I tried to identify which of 12 crystals that contain tantalum has a formation energy matching −0.72 eV/atom within 0.05 eV/atom. For this I ran LDA calculations in Quantum ESPRESSO 7.5, one candidate at a time.

Earlier calculations give the mean nearest-neighbour distance for every candidate. I list them below.

```
candidate   structure  mean nearest-neighbour distance (Å)
Ta3Nb          P4/mmm                                2.816
TiTa2CN2         Amm2                                2.053
TaBrN           P-3m1                                2.303
K2TaNbO6        Fm-3m                                2.141
Ta4NbC5          R-3m                                2.205
ZrTaC2         P4/mmm                                2.252
TiTa2            Cmcm                                2.781
TaNi           P4/nmm                                2.540
ZrHfTa2Si4         Pm                                2.510
TaNb             Cmmm                                2.809
TaPd           P4/nmm                                2.665
TaNbC            P3m1                                2.165
```

My choice was guided by a trend in earlier results for crystals that contain tantalum: those with a larger mean nearest-neighbour distance mostly also have a higher formation energy. The search started with ZrTaC2, whose formation energy turned out to be −0.82 eV/atom. Since the result was below the target, I moved to a larger mean nearest-neighbour distance and tried TaBrN (2.303 Å), which gave −0.78 eV/atom. Because the result was too low, I looked for a larger mean nearest-neighbour distance and chose ZrHfTa2Si4 at 2.510 Å. I got −0.71 eV/atom. So this is the crystal I was searching for, and I stopped at this point.